**Strain along [010] under uniaxial stress needed for a chosen band gap in SiGe3N4O2 (P1)**

The band gap of SiGe3N4O2 (P1) should come to 3.04 eV, within 0.01 eV. I search over the strain along [010] under uniaxial stress, with PBE in Quantum ESPRESSO. I can only run the calculation at -1.6, -0.8, 0, +0.8 and +1.6 %.

First run, at 0 %: 3.11 eV. The value is too high, and one run gives no direction. Second run at −0.8 %: 3.15 eV.

Drawing a straight line through the last two results, I expect the target at about +1.40 %. At +1.6 %, the nearest setting, the result is 3.03 eV. That meets the target of 3.04 eV, and I end the search.

For reference, I list the runs above in chronological order.

```
strain (%)  band gap (eV)
0                    3.11
−0.8                 3.15
1.6                  3.03
```